Selection of a crystal by density from crystals of two elements

The task was to identify which of 10 crystals of two elements has a density of 13.91 g/cm³ within 0.30 g/cm³. The density was computed successively for individual candidates with BLYP in VASP 6.6.1.

The known values of the mean atomic mass for the candidates are given in the following table.

| candidate | mean atomic mass (u) |
|---|---|
| PbO2 (rutile) | 79.73 |
| FePt (P4/mmm) | 125.46 |
| CdSe (rock salt) | 95.69 |
| PbF2 (fluorite) | 81.73 |
| NbCu (rock salt) | 78.23 |
| MgS (zinc blende) | 28.18 |
| AgRh (WC type) | 105.39 |
| MnO (rock salt) | 35.47 |
| CdTe (zinc blende) | 120.00 |
| Li2Se (antifluorite) | 30.95 |

The choice of candidates was guided by earlier results for crystals of two elements, in which a higher mean atomic mass mostly goes with a higher density. We began with NbCu, for which the density is 7.37 g/cm³. Since the result is too low, FePt, whose mean atomic mass is higher at 125.46 u, was calculated next, giving 14.05 g/cm³. The search concludes with FePt, whose value of 14.05 g/cm³ meets the target after two runs.